# Screening of crystals that contain lead for a chosen volume per atom

Among 11 crystals that contain lead, we search for one with a volume per atom of 19.67 Å³ within 0.70 Å³. Candidates are computed one by one using rev-vdW-DF2 in VASP.

The table below lists the known mean atomic mass of every candidate.

```
candidate    structure  mean atomic mass (u)
SiSnPbC           Pmm2                 91.50
HfSnPbC            R3m                129.10
Nb4Ge3Pb4C5       P3m1                 92.40
SnPbO2          P4/nmm                 89.48
HgPbSeS           P3m1                129.71
Ag2PbBiI          P3m1                151.76
Si5SnPbC5         P3m1                 43.87
TiNbPb2O6         Pmm2                 65.12
TiPbSO2         P4/mmm                 63.83
La2SnPbO2         P4mm                105.95
In2PbTe2S2         R3m                108.02
```

Within crystals that contain lead, previous results link a higher mean atomic mass mostly to a larger volume per atom. The next candidate is chosen with this in mind. For TiPbSO2, the first candidate, the calculated volume per atom is 15.41 Å³. Since the value is too low, SnPbO2 is tried next, having a higher mean atomic mass of 89.48 u. It yields 19.31 Å³. This crystal is the one sought, and the search ends after two runs.